Which of the crystals that contain germanium has the effective electron mass we need

Here is the search for an effective electron mass of 0.222 mₑ, within 0.010 mₑ, among 9 crystals that contain germanium. The effective electron mass was calculated for one candidate at a time, with LDA in VASP. Earlier calculations already give us the minimum direct gap for every candidate, listed here:

```
candidate,structure,minimum direct gap (eV)
HfSiGePbO8,P-1,1.4
SiGeS4,P-4m2,1.5
Zr2TiGeO8,Pmm2,2.1
ZrGeO4,P-4m2,1.2
ZrGeO4,I-4m2,3.5
ZrSiGe2O6,P4/mmm,1.2
Zn4Si3GeAs8,P-4,0.8
SiGeSn2O8,I-4,1.9
SiGe3O8,C2,3.5
```

Earlier results for crystals that contain germanium show that those with a larger minimum direct gap mostly have a larger effective electron mass, and I used that to guide the choice.

For Zn4Si3GeAs8, the first candidate, the effective electron mass came out as 0.161 mₑ.

Since the result is below the target, I picked ZrSiGe2O6, whose minimum direct gap is larger, at 1.2 eV. It came out at 0.220 mₑ.

This crystal fits the target, so no further candidates needed checking.